### Screening of crystals with the fluorite structure for a given elastic constant C11

This section searches 11 crystals with the fluorite structure for an elastic constant C11 of 157.4 GPa ± 20.0 GPa. Calculations use r2SCAN+rVV10 in VASP, one candidate at a time. Values of the mean nearest-neighbour distance, known from earlier calculations, are:

```
candidate	mean nearest-neighbour distance (Å)
HgF2	2.3993
CeO2	2.3478
SrF2	2.4999
PbF2	2.5519
HfO2	2.1759
ZrO2	2.2005
NiSi2	2.3265
SnO2	2.1859
ZrSe2	2.8428
ZrS2	2.7018
CdF2	2.3307
```

Trend used for selection, valid for crystals with the fluorite structure: a larger mean nearest-neighbour distance usually goes with a lower elastic constant C11, according to earlier results. First calculated: CdF2, with an elastic constant C11 of 194.4 GPa. The value is too high. HgF2, whose mean nearest-neighbour distance is larger at 2.3993 Å, is calculated next and gives 162.0 GPa. This crystal is the one that was looked for.